# Which of the crystals of three elements has the wanted volume per atom?

Which of 11 crystals of three elements has a volume per atom of 12.159 Å³, within 0.800 Å³? I calculate the volume per atom with PBEsol+U in the unnamed plane-wave code, one candidate at a time. I do not need to calculate the mean atomic mass. It is known for all candidates and listed here.

| candidate | mean atomic mass (u) |
|---|---|
| Na3CuI4 (R-3m) | 80.01 |
| SiGeO4 (Cmmm) | 27.45 |
| LiScO2 (P6_3/mmc) | 20.97 |
| ZnCdTe2 (R3m) | 108.25 |
| SnSiO4 (F-43m) | 35.13 |
| Hg2TeSe (P3m1) | 151.94 |
| HfSiO4 (F-43m) | 45.10 |
| Pb2TeSe (P3m1) | 155.24 |
| CuScO2 (P6_3/mmc) | 35.12 |
| TiSiO4 (F-43m) | 23.32 |
| ScAuO2 (P6_3/mmc) | 68.48 |

Earlier results on crystals of three elements link a higher mean atomic mass to a larger volume per atom in most cases, and I rely on that when picking candidates.

My first calculation is for SnSiO4, and it gives 22.367 Å³.

To bring the value down, I go to a crystal with a lower mean atomic mass: TiSiO4 (23.32 u). It gives 20.695 Å³.

Since the value is too high, I choose a crystal with a lower mean atomic mass, namely LiScO2 at 20.97 u. Its result is 12.327 Å³.

This candidate is the one I wanted, found after three runs.